For WMoN2 (P3m1), we search for the biaxial strain in the (10-10) plane that brings the strain normal to the plane to 5.61 %, accepting any result within 0.40 %. All runs use PET-OMAD-S in UPET 0.3.1. Runs are available at -3, -1.5, +1.5 and +3 % and at no other settings.

Starting at +1.5 %, we get a result of −1.78 %. The value obtained so far is too low. Since a crystal that is stretched in a plane usually gets thinner across it, the next run uses −1.5 %, which gives 2.64 %. Fitting a straight line through the last two runs, we expect the target near −3.5 %. The closest setting available is −3 %, and there the result is 5.89 %. That is within the tolerance, and the search stops here, after three runs in total.